Finding the biaxial strain in the (0001) plane that sets the density of states near the Fermi level of ReMoSe2S2 (P-6m2)

At which biaxial strain in the (0001) plane does the density of states near the Fermi level of ReMoSe2S2 (P-6m2) reach 0.59 states/eV per atom, within 0.01 states/eV per atom? Calculations with LDA in GPAW 26.7.0 with local orbitals answer this. The structures used here were relaxed with r2SCAN+D3(BJ) before these calculations were made. Only the values 0, +0.5, +1 and +1.5 % can be sampled in the calculations.

We start at +0.5 %. The result is 0.51 states/eV per atom.

The value is too low. A second run, at +1.5 %, is needed to see which way to go. It gives 0.60 states/eV per atom. The result is within the tolerance, so the search stops. In total we made two runs.